### Search over biaxial strain in the (001) plane for a target mean nearest-neighbour distance of ScN (rock salt)

Using SevenNet 0.13.0 with SevenNet-0, we change the biaxial strain in the (001) plane for ScN (rock salt) until its mean nearest-neighbour distance lies within 0.0030 Å of 2.2302 Å. Runs can be done only at 0, +1.5, +3 and +4.5 %.

Starting point: 0 %, giving 2.2562 Å. Since the first run, at an extreme setting, came out too high, the search can only move in one direction. +1.5 % is next and yields 2.2304 Å. That meets the target 2.2302 Å within the tolerance. Search complete after two runs.